My goal was a mean nearest-neighbour distance of 1.922 Å for Al3GaO6 (R3), within 0.005 Å, by adjusting the share of Al replaced by Sc. I did the calculations in VASP at the PBEsol level. I can't choose the setting freely. The runs can be done at 0, 33.3, 66.7 and 100 % and at no other values.

At 66.7 %, the first result was 1.938 Å. That is too high, and from one run I couldn't tell which way to go, so I tried 0 % next. It gave 1.873 Å. The results at 0 % and 66.7 % enclose the target, and a run at 33.3 % between them gave 1.912 Å. I could not find a setting within the tolerance. The target, 1.922 Å, lies between what I got for 33.3 % and for 66.7 %, which are next to each other in the list. 33.3 % is closer, with 1.912 Å, and linear interpolation suggests the target would be reached near 46 %.